**Selecting one of the crystals that contain iodine by its maximum zone-centre phonon frequency without LO shift**

The search looks among 15 crystals that contain iodine for one with a maximum zone-centre phonon frequency without LO shift of 370.83 cm⁻¹, to within 10.00 cm⁻¹. Candidates are calculated one after the other with SevenNet-l3i5 in SevenNet. Earlier calculations provide the volume per atom for all candidates, shown in the table.

```json
[
  {"candidate": "Bi4PIO4 (C2/m)", "volume per atom (Å³)": 20.5},
  {"candidate": "K2Na2I2O (I4/mmm)", "volume per atom (Å³)": 32.4},
  {"candidate": "Cs2GeSnI6 (P4/m)", "volume per atom (Å³)": 46.1},
  {"candidate": "Cs2HfI3Cl3 (R3m)", "volume per atom (Å³)": 42.7},
  {"candidate": "CsPbIF2 (P4/mmm)", "volume per atom (Å³)": 33.0},
  {"candidate": "Cs2IrI3Cl3 (R3m)", "volume per atom (Å³)": 39.0},
  {"candidate": "KMnI3 (P6_3/mmc)", "volume per atom (Å³)": 39.6},
  {"candidate": "Au2C3I (R-3m)", "volume per atom (Å³)": 15.5},
  {"candidate": "Ti2InS4I (P4/mmm)", "volume per atom (Å³)": 27.0},
  {"candidate": "Ca4TeCI2 (C2/m)", "volume per atom (Å³)": 30.4},
  {"candidate": "Na4I2O (I4/mmm)", "volume per atom (Å³)": 25.5},
  {"candidate": "Y2I2NCl (P-4m2)", "volume per atom (Å³)": 26.2},
  {"candidate": "Mg2SnPI3 (P4/mmm)", "volume per atom (Å³)": 29.9},
  {"candidate": "Bi2I2NCl (P-4m2)", "volume per atom (Å³)": 28.9},
  {"candidate": "BaSrIN (R3m)", "volume per atom (Å³)": 30.3}
]
```

The choice is guided by a trend seen in earlier results for crystals that contain iodine: those with a larger volume per atom mostly show a lower maximum zone-centre phonon frequency without LO shift.

Starting with Bi2I2NCl, the maximum zone-centre phonon frequency without LO shift comes out at 282.40 cm⁻¹. The value falls short of the target. Next is Y2I2NCl, which has a smaller volume per atom (26.2 Å³), and it gives 291.96 cm⁻¹. That is too low, so a crystal with a smaller volume per atom comes next: Bi4PIO4, whose volume per atom is 20.5 Å³. It gives 446.40 cm⁻¹. By a linear estimate from the last two results, the target lies near a volume per atom of 23.3 Å³. The closest remaining candidate is Na4I2O (25.5 Å³), which gives 366.28 cm⁻¹. Since the value is within the tolerance, this crystal is the answer, and no further crystals need to be checked.